Which of 13 films with (001) faces that contain carbon has a density of states near the Fermi level of 0.585 states/eV per atom, within 0.020 states/eV per atom? The density of states near the Fermi level was calculated with PBE in VASP 6.6.1, one candidate at a time.

Earlier calculations give the following values of mean nearest-neighbour distance for the candidates.

```
candidate,crystal structure,film,mean nearest-neighbour distance (Å)
TaC(001),rock salt,4.5 Å,2.158
Ta4V3Mo2C9(001),–,"14 Å, Mo at the surface",2.122
Hf3CN2(001),I4/mmm,20.7 Å,2.251
Ta2NbC3(001),I4/mmm,20.2 Å,2.197
HfC(001),rock salt,11.6 Å,2.279
Nb3CN2(001),Immm,9.5 Å,2.138
Hf2Nb3C5(001),–,"11 Å, Hf at the surface",2.206
Hf2TaC3(001),I4/mmm,13.7 Å,2.220
WMoC(001),P2_1/c,6.1 Å,2.080
CaC2(001),Cmcm,4.8 Å,1.744
HfTaWC3(001),–,"10 Å, W at the surface",2.187
ZrTiC2(001),–,"9 Å, Ti at the surface",2.172
Ti2Nb3C5(001),–,"11 Å, Ti at the surface",2.151
```

The choice is guided by earlier results for films with (001) faces that contain carbon. In these, crystals with a larger mean nearest-neighbour distance mostly have a lower density of states near the Fermi level. The first candidate is WMoC(001), whose density of states near the Fermi level comes out at 0.729 states/eV per atom. The result lies above the target. We therefore moved to a larger mean nearest-neighbour distance and tried TaC(001) (2.158 Å), which gives 0.378 states/eV per atom. A linear estimate from the last two results points to a mean nearest-neighbour distance near 2.112 Å. The closest remaining candidate is Ta4V3Mo2C9(001), at 2.122 Å, which yields 0.501 states/eV per atom. The search ends without a crystal to report. Its rule and the results so far say the mean nearest-neighbour distance should lie between 2.080 Å and 2.122 Å, yet every candidate left untried falls outside that range. The nearest result was 0.501 states/eV per atom, for Ta4V3Mo2C9(001). The target had been 0.585 states/eV per atom, and three runs were made in total.